Using EAM in LAMMPS 22 Jul 2025, we look for the biaxial strain in the (010) plane that brings the density of Ta5Ag3 (C2/m) to 14.087 g/cm³, within 0.020 g/cm³. Only the settings -0.8, 0, +0.8 and +1.6 % are available for runs.

A first calculation at 0 % yields 13.977 g/cm³. The current value is too low. It is known that stretching a crystal usually lowers its density, so −0.8 % is the sensible next step. The run at −0.8 % gives 14.095 g/cm³. That is within the tolerance, and the search is complete. Between the runs, the value would be exactly 14.087 g/cm³ at about −0.746 %, by interpolation.